At what biaxial strain in the (0001) plane does the strain normal to the plane of Mg2SiGeO6 (R3) come to 1.1 %, within 0.1 %? Calculations with SevenNet-0 in SevenNet 0.13.0 provide the answer. I could run the calculations only at the following settings: -2, -1, +1 and +2 %.

A first run at +1 % resulted in −0.5 %. It is known that a crystal that is stretched in a plane usually gets thinner across it. Because the current value was too low, this pointed to −2 % as the next setting, and the run there gave 1.1 %. With this value inside the tolerance, I ended the search, having made two runs.